Adjusting biaxial strain in the (111) plane to reach a target minimum direct gap for Na3ClO (Pm-3m)

The task is to find the biaxial strain in the (111) plane at which Na3ClO (Pm-3m) has a minimum direct gap of 2.04 eV, to within 0.01 eV. I use PBEsol in Quantum ESPRESSO 7.5 for the runs. Calculations can be run at -2, -1, 0, +1 and +2 %, but not at values in between or beyond these.

At -2 %, the first calculation yields 2.14 eV. Because the first run, at the end of the range, gave a value that was too high, I could only move in one direction. I chose -1 % and obtained 2.12 eV. The straight line through the last two results crosses the target at about +3.0 %. At the nearest setting, +2 %, I get 1.98 eV. Drawing a straight line through the last two points, I expect the target at about +0.7 %. The run at +1 %, the nearest setting, gives 2.04 eV. The search is complete after four runs, as the result falls within the tolerance.